Band gap of crystals that contain zinc: screening for a target value

A crystal with a band gap of 2.75 eV (tolerance 0.10 eV) is sought among 13 crystals that contain zinc. Each candidate is calculated in turn, using LDA in SIESTA. Prior to these calculations, all structures had been relaxed with PBEsol.

The candidates are listed with their known mean atomic masses:

```
candidate   structure  mean atomic mass (u)
ZnCo3Ni3Pd       P4mm                    66
ZnSnO3           C2/m                    46
Mg2ZnNiSn2        R3m                    68
ZrZnO3            R3c                    41
HfZn2SnO6          R3                    52
ZnCoPb2S4      P4/mmm                    83
Ba2ZnO3          C2/c                    65
ZnHg2Te3           C2                   142
MnZn2Au        P4/mmm                    96
BaSrZnAs2        P3m1                    88
Zn3CdTe4       P6_3mc                   102
ZnCdSe2          P3m1                    84
NaZnSb         P4/nmm                    70
```

In earlier results for crystals that contain zinc, the band gap is mostly smaller where the mean atomic mass is higher. This was taken as a guide for the search among crystals that contain zinc. The search begins with MnZn2Au, which gives 0.00 eV. Since the result is too low, ZrZnO3 follows, its mean atomic mass being lower at 41 u. It gives 3.85 eV. Linear estimate: mean atomic mass about 57 u. The closest remaining candidate is HfZn2SnO6, at 52 u. Result: 2.75 eV. This crystal is the one sought, and the search ends here.